This search covers 13 crystals that contain oxygen and targets an effective electron mass of 0.183 mₑ within 0.020 mₑ. The effective electron mass is calculated for each candidate in turn, with PBE+D3 in CP2K. We start from the band gap of the candidates, as found in earlier calculations.

| candidate | structure | band gap (eV) |
|---|---|---|
| AlGa2InO6 | Cm | 1.686 |
| In2Si2O7 | C2/m | 2.643 |
| CuCNO | R3m | 1.327 |
| Si2GeSnO8 | P3 | 3.240 |
| MgZn3Cd2O6 | Cm | 0.569 |
| GaAgH4O4 | P2/m | 0.895 |
| Ba3Mg2CdB3O9F3 | R3 | 3.518 |
| Cd4SiSnO8 | F-43m | 0.447 |
| Mg4SiSnO8 | F-43m | 3.033 |
| Ca5Te4O | I4/mmm | 1.228 |
| Li2AlGaO4 | C2/m | 4.611 |
| ZnSnO3 | C2/m | 1.192 |
| SnSiO4 | C2 | 2.519 |

Earlier results for crystals that contain oxygen show that those with a larger band gap mostly have a larger effective electron mass, which guides our choice among them.

In2Si2O7 comes first, and its effective electron mass is 0.354 mₑ.

The result is above the target. Next is CuCNO, with a smaller band gap of 1.327 eV, giving 0.703 mₑ.

Against expectation, CuCNO moved the result away from the target. The band gap is clearly only part of the picture, and we continue. To bring the value down, the search moves to a smaller band gap and takes Cd4SiSnO8 (0.447 eV), which gives 0.188 mₑ.

With this result the crystal meets the target of 0.183 mₑ, and we stop after three runs.